At what biaxial strain in the (0001) plane does ReMo3Se2S6 (P3m1) reach a volume per atom of 18.03 Å³, within 0.06 Å³? I addressed this with a series of PBE+D3(BJ) calculations in GPAW 26.7.0. Calculations can be carried out only at the following settings: 0, +1.5, +3 and +4.5 %.

I began at 0 % and obtained 17.63 Å³. It is known that stretching a crystal usually gives it more volume. As my value so far was too low, I moved to +3 %, where the calculation gave 18.40 Å³. From a linear estimate through the last two points, the target should lie at roughly +1.6 %. I chose +1.5 % as the nearest available setting, which gave 18.01 Å³. This is close enough to 18.03 Å³ to fall within the tolerance, so no further runs were needed.